To find out at which strain along [110] under uniaxial stress the density of NbAs (I4_1md) equals 8.338 g/cm³ to within 0.005 g/cm³, a series of HSEsol calculations was run in the unnamed plane-wave code. Only the settings -2.25, -1.5, -0.75 and 0 % were available for the runs.

I started with a run at -1.5 %, which gives 8.307 g/cm³. It is known that stretching a crystal usually lowers its density. As the current value was too low, this pointed towards -2.25 %, and that run returned 8.339 g/cm³. That is within the tolerance, so this run concluded the search.